# Adjusting the pressure to reach a target lattice parameter c in PtS (P4_2/mmc)

Our goal is a lattice parameter c of 6.266 Å for PtS (P4_2/mmc), within 0.007 Å, and the setting we can change is the pressure. We find it by running PET-MAD-S 1.6 calculations in UPET. Only the following settings are open to us for calculations: 0, 4, 8 and 16 GPa. Any answer must come from one of these.

Our first calculation is at 0 GPa, and the result is 6.121 Å.

With 8 GPa, the next run gives 6.161 Å. We chose this setting because the first run, made at one end of the range, gave a value that was too low, which leaves only the settings on one side.

That step helped, but the target is still ahead. We continue in the same direction to 16 GPa, which gives 6.266 Å.

This is within the tolerance, so we stop. In total the search needed three runs.